The question is which of 11 crystals that contain germanium has a minimum direct gap of 4.51 eV, within 0.20 eV. The minimum direct gap is calculated with PBEsol in VASP 6.6.1, one candidate at a time.

Earlier calculations supply the formation energy of the candidates, which the table below collects.

```
candidate	structure	formation energy (eV/atom)
Si3GeC2	C222_1	0.1436
SiGe2PbO8	Cmm2	-1.7143
Ti3GeO8	P2	-2.7947
Hf3GeO8	P3	-2.9028
Si2Ge	I-4m2	0.0236
Si3Ge5	P-43m	0.0116
HfSi3Ge2N8	Cm	-0.7674
Li4SiGeO6	Cm	-2.3318
Ge7Se4S3	R3m	-0.2552
SiGeSn2O8	I-4	-1.9211
CdGeO3	R-3c	-1.4644
```

For crystals that contain germanium, earlier results show that a higher formation energy mostly goes with a smaller minimum direct gap, and this guides the choice. Starting with Si3Ge5, the result is 0.44 eV. This result is too low, so a crystal with a lower formation energy is taken next: Hf3GeO8, with a formation energy of -2.9028 eV/atom. It gives 4.65 eV. The result for Hf3GeO8, 4.65 eV, lies within the tolerance, and the search ends after two runs.